HfN (rock salt): finding the pressure that gives the wanted lattice parameter a

We want the lattice parameter a of HfN (rock salt) to be 4.48 Å, give or take 0.01 Å. The setting we change is the pressure. Each run is a PBE calculation in VASP. Keep the available settings in mind. They are 0, 5, 10 and 20 GPa, and nothing in between.

The first try is at 0 GPa, and it gives 4.53 Å. The last value was too high. Since pressure usually shortens the lattice parameters, the right move is toward 5 GPa. The result there is 4.51 Å.

Draw a straight line through the last two results. It hits the target near 12.5 GPa. We run at 10 GPa, the closest setting we have, and get 4.48 Å. This is close enough to the target of 4.48 Å, and we stop after three runs.